Screening crystals with the zinc-blende structure for a specified density

Problem: 9 crystals with the zinc-blende structure are candidates for a density of 2.271 g/cm³, within 0.100 g/cm³. We calculate them one by one with MS-PBEl in VASP. Known beforehand is the mean atomic mass of every candidate:

| candidate | mean atomic mass (u) |
|---|---|
| HgSe | 139.78 |
| ZnS | 48.72 |
| HgS | 116.33 |
| BAs | 42.87 |
| BeS | 20.54 |
| GaSb | 95.74 |
| InN | 64.41 |
| HgTe | 164.09 |
| MnTe | 91.27 |

Guide: in earlier results for crystals with the zinc-blende structure, the density is mostly higher where the mean atomic mass is higher.

1. Calculating BAs first yields a density of 5.132 g/cm³.
2. Too high, so the next pick has a lower mean atomic mass: BeS, 20.54 u, giving 2.337 g/cm³.

The search ends here: this crystal is the one sought, after two runs.